What pressure gives Zr3Ti2O10 (I4/mmm) a lattice parameter c of 25.21 Å, within 0.01 Å? MACE-MPA-0 calculations in MACE 0.3.16 provide the answer. Calculations are available only at 0, 1.5, 3 and 4.5 GPa.

A first run at 4.5 GPa yields 25.12 Å. 1.5 GPa comes next and gives 25.21 Å. It was chosen because the value so far is too low and pressure usually shortens the lattice parameters. That is close enough to 25.21 Å. The search needed two runs in all.